Searching among crystals that contain aluminium for a given band gap

To find a band gap of 1.404 eV, within 0.060 eV, among 9 crystals that contain aluminium, we calculate the band gap of single candidates in turn, with r2SCAN in VASP. We start from values of mean nearest-neighbour distance that were already calculated for every candidate:

| candidate | mean nearest-neighbour distance (Å) |
|---|---|
| Ca2NbAlO6 (Fm-3m) | 2.050 |
| Al3Ga3In2As8 (C2) | 2.475 |
| Al2Ga3Sb4As (Cm) | 2.585 |
| AlSn (P3m1) | 2.901 |
| Ti3Nb3Al2C4 (P-3m1) | 2.268 |
| Zn3Al (Cu3Au type) | 2.761 |
| Al3Ni2Ru (Cmmm) | 2.484 |
| Ti2AlMoC2 (P6_3mc) | 2.217 |
| Y2Sc4AlGaN8 (P1) | 2.145 |

For crystals that contain aluminium, earlier results suggest that mean nearest-neighbour distance and band gap mostly move in opposite directions. A candidate with a larger mean nearest-neighbour distance is therefore likely to have a smaller band gap, and we choose accordingly.

The search opens with Al3Ni2Ru. Its band gap is 0.000 eV. The value lies below the target. Moving to a smaller mean nearest-neighbour distance, we calculate Y2Sc4AlGaN8, whose mean nearest-neighbour distance is 2.145 Å, and get 0.957 eV. We fall short of the target, so the next candidate is Ca2NbAlO6, with a smaller mean nearest-neighbour distance of 2.050 Å. Its result is 3.475 eV. The search stops here without finding the crystal. The rule we followed, together with what we have computed, points to a mean nearest-neighbour distance between 2.050 Å and 2.145 Å, but no candidate left to try has a value there. Of the crystals examined, Y2Sc4AlGaN8 came nearest, with 0.957 eV.